At what biaxial strain in the (11-20) plane does the density of CdZnS2 (P3m1) come to 4.65 g/cm³, within 0.01 g/cm³? To answer this, we carried out Stillinger-Weber calculations with LAMMPS 22 Jul 2025. Only the settings -3, -2, -1 and 0 % are accessible in these calculations.

Starting at -1 %, we obtain 4.59 g/cm³. At this point the value is too low. It is known that stretching a crystal usually lowers its density. Following this, we chose -2 %, which gives 4.65 g/cm³. That result lies within the tolerance, so the search stops after two runs.